**Which biaxial strain in the (100) plane gives Zr2CN (P4/mmm) the Fermi velocity we want**

The target is a Fermi velocity of 7.7 ×10⁵ m/s for Zr2CN (P4/mmm), within 0.1 ×10⁵ m/s. I varied the biaxial strain in the (100) plane and calculated each setting with PBEsol in the unnamed code. I can only run it at -1.5, 0, +1.5 and +3 %.

I started at 0 %. That gives 8.0 ×10⁵ m/s. This is too high. I needed a second point to see the direction. At +3 % I get 7.7 ×10⁵ m/s. This is close enough to 7.7 ×10⁵ m/s. The search ends after two runs.